PET-OMAD-S calculations in UPET 0.3.1, one candidate at a time, are used to find which of 10 crystals that contain silicon reaches a formation energy of -0.4545 eV/atom within 0.0400 eV/atom. Earlier calculations give the mean nearest-neighbour distance of each candidate:

| candidate | mean nearest-neighbour distance (Å) |
|---|---|
| TaSi2 (P6_422) | 2.565 |
| Zr3HfSi4Se2S2 (I4mm) | 2.625 |
| Si2Sn (Cm) | 2.428 |
| W3Si5Ge (Fmm2) | 2.592 |
| Hf3Ti2Si3 (P6_3/mcm) | 2.662 |
| NbSi6Ge2C5 (R3m) | 2.027 |
| ZnSiAsP (P3m1) | 2.283 |
| Zr2HfTiSi8 (Amm2) | 2.537 |
| Si5SnC2 (Cm) | 2.038 |
| Ru4Si3Sn (R3) | 2.432 |

Earlier results for crystals that contain silicon show that a larger mean nearest-neighbour distance mostly goes with a lower formation energy, which guides the choice.

1. We start with Si5SnC2, whose formation energy comes out as 0.2771 eV/atom.
2. The value is too high. Ru4Si3Sn, with a larger mean nearest-neighbour distance (2.432 Å), gives -0.4770 eV/atom.

This is the crystal sought, found after two runs.